Required pressure for a given mean nearest-neighbour distance of Al2SbAs (P4/mmm)

I need the pressure at which Al2SbAs (P4/mmm) has a mean nearest-neighbour distance of 2.71 Å, with a tolerance of 0.01 Å. To find it I ran TPSS calculations in VASP 6.6.1 at several settings. Only the following settings can be run: 0, 1, 2 and 4 GPa.

At 0 GPa the result is 2.76 Å. Status: the value is too high. From physics, pressure usually brings the atoms closer together. I therefore ran 1 GPa next, which returned 2.74 Å. A straight line through the last two runs reaches the target at about 2.5 GPa. The nearest available setting is 2 GPa, which gives 2.73 Å. A linear estimate from the last two points puts the target near 4.0 GPa. I ran the closest setting, 4 GPa, and got 2.71 Å. This value is acceptable, and I stopped the search.